**Screening crystals that contain gallium for a given formation energy**

This entry searches 8 crystals that contain gallium for one with a formation energy of -0.532 eV/atom, within 0.030 eV/atom. Candidates are calculated one by one with LDA in CP2K. Known volume per atom, taken from earlier calculations, per candidate:

```json
[
  {"candidate": "GaIn4Sb5 (Imm2)", "volume per atom (Å³)": 32.50},
  {"candidate": "AlGaInSb3 (Imm2)", "volume per atom (Å³)": 29.88},
  {"candidate": "AgGaS2 (R3m)", "volume per atom (Å³)": 18.18},
  {"candidate": "Ga8As5P3 (Amm2)", "volume per atom (Å³)": 21.23},
  {"candidate": "Ti4AlGaC2 (P-6m2)", "volume per atom (Å³)": 13.11},
  {"candidate": "GaSbTeSe2 (P3m1)", "volume per atom (Å³)": 24.80},
  {"candidate": "AlGaCu2S4 (I-4)", "volume per atom (Å³)": 17.73},
  {"candidate": "Al3GaSbAs3 (R3m)", "volume per atom (Å³)": 23.75}
]
```

For crystals that contain gallium, volume per atom and formation energy mostly rise together: a larger volume per atom, a higher formation energy. This guides which candidate comes next.

First candidate: AlGaCu2S4, with -0.858 eV/atom. Below the target. A larger volume per atom is needed, so GaSbTeSe2 comes next, with 24.80 Å³. Its result is -0.243 eV/atom. By a straight line through the two latest results, the target lies near a volume per atom of 21.48 Å³. Ga8As5P3 is closest among the rest, at 21.23 Å³, and gives -0.361 eV/atom. A straight line through the last two results puts the target at a volume per atom of about 16.06 Å³. Of the candidates left, AgGaS2 comes nearest, with 18.18 Å³. It gives -0.462 eV/atom. The search ended without a match after four runs. The results so far and the search rule place the wanted volume per atom between 17.73 Å³ and 18.18 Å³. None of the untried candidates falls in that range. The closest result was that of AgGaS2, with -0.462 eV/atom.